## Screening of point defects in crystals that contain magnesium with respect to maximum gap near the Fermi level

The aim was to find which of 15 point defects in crystals that contain magnesium has a maximum gap near the Fermi level of 3.04 eV to within 0.10 eV. Candidates were calculated one after another with the unnamed plane-wave code at the HSE06 level. For each candidate, the distance to the site's neighbours obtained in earlier calculations is summarized in the table below.

| candidate | crystal structure | defect | mean distance to neighbours (Å) |
|---|---|---|---|
| Mg3Nb6O11 | P-3m1 | As-doped, cell of 40 atoms | 2.494 |
| La2MgHfO6 | P2_1/c | 4.17% N | 2.333 |
| MgTiNi2Sb2 | I-42d | 25% Te | 2.817 |
| Mg2V2O7 | C2/m | P-doped, cell of 33 atoms | 2.194 |
| Mg3BN3 | P6_3/mmc | Ge-doped, cell of 56 atoms | 1.751 |
| MgGeN2 | Pna2_1 | In-doped, cell of 32 atoms | 2.106 |
| Mg2InSbN4 | Pmn2_1 | Ga-doped, cell of 64 atoms | 1.981 |
| Mg2AsN3 | Cmc2_1 | P-doped, cell of 48 atoms | 2.149 |
| MgSiO3 | Pnma | As-doped, cell of 40 atoms | 2.294 |
| MgPSe3 | – | 25% Si, sheet | 2.240 |
| MgZn6Te2Se5 | R3m | Sb-doped, cell of 42 atoms | 2.986 |
| MgMoO4 | C2/m | Se-doped, cell of 48 atoms | 2.288 |
| Mg2Ge | antifluorite | Ca-doped, cell of 24 atoms | 2.851 |
| MgTe | wurtzite | Ge-doped, cell of 36 atoms | 2.758 |
| Mg3Pb4Se4S3 | R3m | 25% Sn | 2.974 |

Among point defects in crystals that contain magnesium, a larger distance to the site's neighbours has been found in earlier results to go mostly with a smaller maximum gap near the Fermi level, and the selection was guided accordingly.

The calculation for Mg3Pb4Se4S3 with 25% Sn, chosen as the first candidate, yielded 0.59 eV. The value being below the target, the next candidate was MgPSe3 with 25% Si, which has a smaller distance to the site's neighbours (2.240 Å). It gave 3.05 eV. This crystal is therefore the one that was sought, and the search was ended.